Target: a maximum zone-centre phonon frequency without LO shift of 442 cm⁻¹ for MoS2 (single layer), within 1 cm⁻¹, set by biaxial strain in its plane. Runs use PBE in SIESTA 5.4.2. Calculations are available only at 0, +1.5, +3 and +4.5 %.

A first run at +4.5 % yields 434 cm⁻¹.

The first run sat at one end of the settings and fell short of the target. Only one side is left to search, so +3 % comes next, with 442 cm⁻¹.

The target 442 cm⁻¹ is met within the tolerance, which ends the search after two runs.